Which of 10 crystals that contain iron has a formation energy of -1.646 eV/atom, within 0.060 eV/atom? The formation energy is calculated for one candidate at a time with LDA in Quantum ESPRESSO.

The table lists the mean nearest-neighbour distance of each candidate, taken from earlier calculations.

\begin{tabular}{lrr}
\hline
candidate & structure & mean nearest-neighbour distance (Å) \\
\hline
Ga2FeMoGe2 & P-4m2 & 2.49 \\
Fe2Ge3 & P-4c2 & 2.28 \\
Zr6FeTeS & P-6 & 2.64 \\
FeSb & NiAs type & 2.52 \\
La2MnFeO6 & Fm-3m & 2.04 \\
MnFeGe2 & P6/mmm & 2.43 \\
FeAs & NiAs type & 2.37 \\
NbFeSb & half-Heusler & 2.53 \\
SrFeSO2 & P4/mmm & 2.15 \\
BaFe2S3 & Cmcm & 2.29 \\
\hline
\end{tabular}

Earlier calculations on crystals that contain iron show mean nearest-neighbour distances and formation energies rising mostly together: a larger mean nearest-neighbour distance tends to come with a higher formation energy. The search relies on this.

The search starts with FeAs, which yields -0.237 eV/atom. The result lies above the target. A crystal with a smaller mean nearest-neighbour distance comes next, La2MnFeO6 (2.04 Å), and gives -2.867 eV/atom. By a linear estimate, the target corresponds to a mean nearest-neighbour distance of about 2.19 Å. The next candidate is SrFeSO2, nearest at 2.15 Å, which gives -1.684 eV/atom. This crystal is the match, and the search concludes.